Here we have 9 films with (11-20) faces, and we want the one whose ionisation energy is 6.8 eV, give or take 0.1 eV. The ionisation energy of each candidate gets calculated with LDA in SIESTA 5.4.2, one after the other. For the structures, we used ones already relaxed with r2SCAN, a separate method from the one used here.

So we start from what earlier calculations give for the band gap of each candidate:

| candidate | crystal structure | film | band gap (eV) |
|---|---|---|---|
| AlGa2SbAs2(11-20) | P3m1 | 6.2 Å | 0.3 |
| YAlO3(11-20) | R-3c | 10.5 Å | 4.1 |
| Na2PdC2(11-20) | P-3m1 | 6.7 Å | 0.6 |
| GeSnSeS(11-20) | R3m | 8.0 Å | 0.9 |
| Ga2In3As5(11-20) | R3m | 8.4 Å | 1.0 |
| Zr2HfS6(11-20) | P-3m1 | 7.0 Å | 1.0 |
| Pb2TeS(11-20) | R-3m | 8.9 Å | 1.1 |
| CuSiAsS(11-20) | R3m | 3.8 Å | 1.3 |
| GaP(11-20) | wurtzite | 3.8 Å | 1.9 |

Here is what guides the choice: among films with (11-20) faces, a larger band gap mostly goes with a higher ionisation energy, going by earlier results.

1. Starting with CuSiAsS(11-20), we get an ionisation energy of 5.5 eV.
2. Below the target. Next is YAlO3(11-20), whose band gap is larger at 4.1 eV, giving 6.8 eV.

Here we have it: this crystal is the one we wanted.